The question is which biaxial strain in the (0001) plane brings the minimum direct gap of WMoTe2Se2 (P3m1) to 0.485 eV, within 0.010 eV. It is answered with r2SCAN+rVV10 in the unnamed plane-wave code. Values are available at 0, +0.75, +1.5 and +2.25 %. Other settings have no entries.

Run 1 is at 0 %. The result is 0.555 eV. At the end setting of the first run, the value was too high. So the search can only move one way. +0.75 % comes next, with a result of 0.482 eV.

That is within the tolerance. In total the search took two runs. By interpolation between the runs, the value 0.485 eV lies at about +0.719 %.